Setting the pressure of Ca (Pm-3m) by adjusting the volume per atom

Problem: at which volume per atom does the pressure of Ca (Pm-3m) reach 0.6 GPa, within 0.1 GPa? I answer this with BLYP calculations in the unnamed plane-wave code. For the calculations, I am limited to 40.083, 41.905, 43.726, 45.549, 47.371, 49.193 and 51.015 Å³.

The first run, at 51.015 Å³, gives -0.8 GPa. 45.549 Å³ is the next setting I try, because the value is too low and a smaller volume means a higher pressure. It yields 0.0 GPa. The straight line through the last two runs crosses the target at about 41.4 Å³. I therefore calculate at 41.905 Å³, the nearest setting, which yields 0.7 GPa. With this I have met the target of 0.6 GPa after three runs.